Objective: identify which of 12 crystals that contain boron has a bulk modulus of 104.30 GPa, within 7.00 GPa. The bulk modulus is calculated for one candidate at a time with PET-MAD-S 1.6 in UPET 0.3.1.

For each candidate, the formation energy from earlier calculations is as follows.

```
candidate,structure,formation energy (eV/atom)
Na2AlBC2,P-6m2,0.248
Al2GaBAs4,P-42m,-0.311
Al2BSbP2,P3m1,-0.356
AlGaIn2B2As6,Cm,-0.165
InB5N6,P31m,-0.863
AlBP2,P-4m2,-0.330
Ca4Si6BC,R3,-0.264
Ti3SiB2,P6_3/mmc,-0.464
MgTiB4,Immm,-0.621
Al2InBAs4,P3m1,-0.203
WMoB4,R3m,-0.410
B5As2P2N,R3m,-0.144
```

For crystals that contain boron, earlier results indicate that formation energy and bulk modulus mostly move in opposite directions: a higher formation energy goes with a lower bulk modulus. This relation is used to select candidates. Candidate 1: Al2GaBAs4. Calculated bulk modulus: 78.18 GPa. Since the value falls short of the target, the search moves to a lower formation energy. WMoB4, at -0.410 eV/atom, gives 254.92 GPa. Joining the last two results by a straight line gives a formation energy of about -0.326 eV/atom for the target. The closest candidate left is AlBP2, at -0.330 eV/atom, which yields 102.18 GPa. This crystal meets the criterion, which concludes the search.